# Searching crystals of space group Pmm2 for a target Debye temperature

Search over 12 crystals of space group Pmm2. Target Debye temperature: 803 K within 20 K. Each candidate is a separate PBEsol calculation in VASP.

Known volumes per atom from earlier calculations, listed by candidate:

```
candidate     volume per atom (Å³)
Al3GaSbAs3                  24.390
InAg3                       17.806
ZrHfSeO3                    15.570
HgSnTeSe                    27.447
Al3GaBiSb3                  29.763
In4SbP2N                    24.288
Al2In2SbAsP2                25.445
In2AsP                      26.777
Al3InSb2As2                 27.237
CoNiPd2                     12.657
TiNbN2                      10.093
NbMoN2                      10.261
```

Known trend for crystals of space group Pmm2: as volume per atom rises, Debye temperature mostly falls. The choice of candidates follows this. The search starts with HgSnTeSe, which gives 159 K. Too low. So the next pick has a smaller volume per atom. TiNbN2, with 10.093 Å³, gives 793 K. This crystal fits. The search is complete after two runs.